Here it is shown how the pressure can be found at which the minimum direct gap of CdSnO2 (P4mm) equals 1.214 eV to within 0.004 eV. Each run is a calculation with r2SCAN+rVV10 in VASP. A different method, PBE+D3(BJ), had been used to relax the crystal structures before these calculations were made. It should be kept in mind that runs are possible at 0, 1.5, 3 and 4.5 GPa and at no other settings.

The first run is made at 0 GPa, and a value of 1.298 eV is obtained.

The search was started at an extreme setting, and the result came out too high. Only one direction is left open. With 1.5 GPa, the next run yields 1.236 eV.

The last step went in the right direction but not far enough. The next run is therefore made further on, at 4.5 GPa, and gives 1.212 eV.

The target is therefore met within the tolerance, and the search ends here after three runs.